### Finding the strain along [111] under uniaxial stress that gives GaAs (zinc blende) a target mean nearest-neighbour distance

At which strain along [111] under uniaxial stress does the mean nearest-neighbour distance of GaAs (zinc blende) come to 2.446 Å, within 0.001 Å? To answer this, r2SCAN calculations are run in GPAW 26.7.0 at several settings. Calculations are possible at -1, 0, +1 and +2 %. Settings in between these values are not covered.

Starting at +2 %, the calculation returns 2.463 Å.

A result that is too high can be corrected with a known relation, namely that stretching a crystal usually moves its atoms apart. Following it, the search continues at 0 %, which gives 2.459 Å.

This is closer, but the target has not yet been reached. The next run continues in the same direction, at -1 %, and gives 2.445 Å.

This result is within the tolerance, so the search ends here.